### Searching crystals that contain antimony for a target maximum zone-centre phonon frequency without LO shift

Among 9 crystals that contain antimony, we look for one with a maximum zone-centre phonon frequency without LO shift of 432.8 cm⁻¹ within 10.0 cm⁻¹, calculating the maximum zone-centre phonon frequency without LO shift with PET-OMat-S+D3(BJ) in UPET for one candidate at a time.

Earlier calculations give the volume per atom of each candidate, as the following table lists.

| candidate | structure | volume per atom (Å³) |
|---|---|---|
| Bi2Sb4Te9 | C2/m | 32.67 |
| RuSb2 | Pnnm | 21.06 |
| Sb3AsTe4Se2 | Pm | 28.79 |
| AlB2SbP2 | P3m1 | 16.48 |
| BiSb5Te6Se3 | Cm | 30.34 |
| ZrTiCo2Sb2 | P-4m2 | 17.36 |
| BiSbTe2Se | Pm | 31.12 |
| Sb2Se3 | Pnma | 26.41 |
| AlGaIn2Sb4 | P-4m2 | 31.88 |

The choice follows a trend from earlier results for crystals that contain antimony: where the volume per atom is larger, the maximum zone-centre phonon frequency without LO shift is mostly lower.

For the first candidate, Sb2Se3, the calculation yields 214.2 cm⁻¹.

Since the result is too low, the next candidate has a smaller volume per atom. We choose ZrTiCo2Sb2 (17.36 Å³) and obtain 272.8 cm⁻¹.

The value falls short of the target, so we move to AlB2SbP2, whose volume per atom of 16.48 Å³ is smaller. It gives 721.6 cm⁻¹.

After three runs, the search ends without a match. The results so far and the rule that guides the search place the wanted crystal at a volume per atom between 16.48 Å³ and 17.36 Å³, yet none of the untried candidates falls in this range. The closest result is that of ZrTiCo2Sb2, at 272.8 cm⁻¹.